Searching crystals that contain aluminium for a target minimum direct gap

Goal: among 15 crystals that contain aluminium, one with a minimum direct gap of 2.3 eV, within 0.1 eV. The minimum direct gap is calculated per candidate with r2SCAN+D4 in VASP 6.6.1. Earlier calculations give the volume per atom for every candidate. These values are collected in the following table.

```
candidate	volume per atom (Å³)
AlGa3As3P (Amm2)	21.89
AlSbO4 (I-4)	18.33
Al2Ga3N5 (R3m)	10.92
Al2Ga3As5 (R3m)	22.56
LiAl2AgO4 (P-6m2)	10.26
InAlSb2 (P3m1)	31.91
Al4Te2SeS (P3m1)	27.36
AlN (wurtzite)	10.31
InAlSb2 (P-4m2)	31.87
Al5GaAs5P (Cm)	22.20
Al2SbP (P3m1)	24.47
Al2AgAuO4 (P-6m2)	10.96
AlInP2 (P-4m2)	22.69
Al2Ga3P5 (R3m)	20.13
GaAlP2 (P3m1)	20.18
```

Earlier results for crystals that contain aluminium show that those with a larger volume per atom mostly have a smaller minimum direct gap. This guides the choice of the next candidate.

1. For Al2Ga3As5, the first candidate, the calculation gives 1.4 eV.
2. We need a higher value and therefore a smaller volume per atom. The next candidate, AlSbO4 (18.33 Å³), yields 3.9 eV.
3. The last two results, joined by a straight line, point to a volume per atom near 21.04 Å³. Running AlGa3As3P, whose volume per atom of 21.89 Å³ is the nearest among those left, gives 1.5 eV.
4. Drawing a straight line through the last two results gives a volume per atom of about 20.70 Å³ for the target. Next, then, is GaAlP2 (20.18 Å³), with 2.1 eV.
5. A straight line through the last two results puts the target at a volume per atom of about 19.61 Å³. Of those left, Al2Ga3P5 comes nearest (20.13 Å³), and it gives 2.3 eV.

The search ends with this crystal, which meets the target after five runs.